### Screening crystals that contain aluminium for a target band gap

Calculations with HSE06@PBE in GPAW 26.7.0 were run on one candidate at a time to find which of 10 crystals that contain aluminium had a band gap of 2.30 eV, within 0.04 eV. All structures used here had been relaxed beforehand with PBEsol.

For each candidate, the mean atomic mass was known beforehand:

| candidate | structure | mean atomic mass (u) |
|---|---|---|
| AlBSbAs | R3m | 59 |
| Al5Ga5C6N2 | P3m1 | 32 |
| Al3Ga2InAs2P4 | P1 | 51 |
| AlHO2 | Pnma | 15 |
| Al3InAs2P2 | Pmm2 | 51 |
| Al2GaIn2Sb5 | Imm2 | 96 |
| AlGa2InAs4 | I-42m | 73 |
| AlInS3 | R-3c | 48 |
| Al3In3SbAs3P2 | P31m | 69 |
| AlGa2InAsP3 | Imm2 | 56 |

For crystals that contain aluminium, earlier results indicated that band gap mostly fell as mean atomic mass rose, with a higher mean atomic mass giving a smaller band gap. Candidates were chosen accordingly.

1. For the first candidate, AlBSbAs, the calculated band gap was 1.27 eV.
2. Being too low, the value called for a crystal with a lower mean atomic mass. AlInS3, at 48 u, was chosen and gave 2.29 eV.

The tolerance was met with this crystal, and the search ended.